Locating a prescribed band gap among crystals that contain cadmium

Of 13 crystals that contain cadmium, one with a band gap of 3.188 eV, within 0.070 eV, is sought. Each candidate is calculated in turn with LDA in CP2K.

Values of formation energy from earlier calculations are as follows.

```
candidate	formation energy (eV/atom)
Rb2CdCl2F2 (P4/mmm)	-2.222
Mg2CdHg2Te3S2 (Cm)	-0.557
CdSiP2 (I-42d)	-0.199
Cd5TeS4 (R-3m)	-0.509
ZnCd3Te4 (Cm)	-0.370
ZnCdSe2 (P3m1)	-0.579
MgCd2Se2S (Imm2)	-0.805
HgCdSe2 (R3m)	-0.364
CdHgTeS (Pmm2)	-0.328
Cd2GeSnAs4 (Aem2)	-0.037
CdSnI2Br2 (C2/m)	-0.975
KCdHCO3 (P-6m2)	-1.382
Cd4Te3Se (Amm2)	-0.396
```

In earlier results for crystals that contain cadmium, the band gap is mostly smaller where the formation energy is higher. This is used to select among the candidates.

1. Starting with CdHgTeS, the band gap comes out as 0.000 eV.
2. Too low, so a crystal with a lower formation energy is next: Rb2CdCl2F2, with formation energy −2.222 eV/atom. It gives 3.188 eV.

The result matches the target 3.188 eV, so this is the crystal looked for. The search stops after two runs.